Task: find the share of Si replaced by Sn that gave Si2GeN4 (Pm) a band gap of 2.96 eV, to within 0.20 eV. The calculations were done with HSE06@PBE in GPAW. All crystal structures had been relaxed beforehand with PBEsol. The available settings were 0, 25, 50, 75 and 100 %, and no calculations were made between or beyond them.

A first run was made at 75 %. It gave 2.30 eV. As the first value was too low and its trend unknown, a second run was made at 50 %, which gave 3.07 eV. The value was within the tolerance of the target, which ended the search. Interpolated between the runs, the value of 2.96 eV itself corresponded to about 53.6 %.